Selecting among crystals that contain nickel by maximum zone-centre phonon frequency without LO shift

Among 14 crystals that contain nickel, one is sought whose maximum zone-centre phonon frequency without LO shift is 308 cm⁻¹, within 7 cm⁻¹. Each candidate is calculated in turn, using PET-OMat-S in UPET.

Earlier calculations give the mean nearest-neighbour distance for every candidate. They are listed below.

\begin{tabular}{lr}
\hline
candidate & mean nearest-neighbour distance (Å) \\
\hline
Ni2AgIr3 (P3m1) & 2.5889 \\
CoNi3PdPt3 (Pmm2) & 2.5987 \\
MnNi3Pt4 (P4mm) & 2.6062 \\
Mn3FeNiPd3 (Imm2) & 2.6232 \\
InNi2Au (P4/mmm) & 2.7119 \\
NiPt2RuGe4 (Pm) & 2.4763 \\
NiRuGe4 (R-3m) & 2.5065 \\
ZrNiF6 (Fm-3m) & 2.0183 \\
NiAuSn (I4/mmm) & 2.7018 \\
CoNiMo2Si2 (R-3m) & 2.4164 \\
Al2Ni5Pd (I4/mmm) & 2.5453 \\
Co2NiIrSi8 (R3m) & 2.3226 \\
Co2Ni (Cm) & 2.4648 \\
FeNiIr2 (P-6m2) & 2.5593 \\
\hline
\end{tabular}

The choice is guided by earlier results. For crystals that contain nickel, those with a larger mean nearest-neighbour distance mostly show a lower maximum zone-centre phonon frequency without LO shift.

First, ZrNiF6 is calculated. The result is 656 cm⁻¹. Since this is too high, Al2Ni5Pd is chosen next. Its mean nearest-neighbour distance, 2.5453 Å, is larger. It gives 347 cm⁻¹. By a linear estimate, the target needs a mean nearest-neighbour distance of about 2.6118 Å. Among the remaining crystals, MnNi3Pt4 is closest (2.6062 Å). It gives 231 cm⁻¹. A linear estimate from the last two results places the target near a mean nearest-neighbour distance of 2.5658 Å. The closest remaining candidate is FeNiIr2 (2.5593 Å). It gives 309 cm⁻¹. So this crystal meets the target of 308 cm⁻¹. The search stops.